## Tuning of NiPd2RuSi4 (Pm) toward a target uniaxial stress by means of the strain along [100] under uniaxial stress

For NiPd2RuSi4 (Pm), the strain along [100] under uniaxial stress is sought at which a uniaxial stress of -2.7 GPa is obtained, with a tolerance of 0.5 GPa. All runs were carried out with MACE-MPA-0 in MACE. Runs can be carried out at -2.4, -1.2, +1.2 and +2.4 % and at no other settings.

The search is started at -2.4 %, which yields -5.2 GPa. It is known that more stretching needs more tensile stress. With the value so far too low, +1.2 % was therefore calculated next, giving 2.3 GPa.

The last two runs define a straight line that meets the target near -1.2 %. The closest setting that can be used is -1.2 %, which gives -2.5 GPa. The target value, -2.7 GPa, is thus reached within the tolerance, and the search was stopped.

A complete list of the runs, arranged in the sequence in which they were carried out, is given in the table below.

| strain (%) | uniaxial stress (GPa) |
|---|---|
| -2.4 | -5.2 |
| 1.2 | 2.3 |
| -1.2 | -2.5 |